We seek the biaxial strain in the (001) plane at which the minimum direct gap of SrSnO3 (Imma) equals 1.611 eV to within 0.010 eV. The calculations use PBE+D3(BJ) as implemented in CP2K 2026.2. Runs are limited to -1.5, -0.75, 0, +0.75 and +1.5 %, and no intermediate settings are available.

Starting at 0 %, we obtain 1.563 eV.

As the result is too low and the direction of change is not yet known, a second calculation follows at −0.75 %. It yields 1.613 eV.

The target value is thus reached within the tolerance, and the search ends at this point.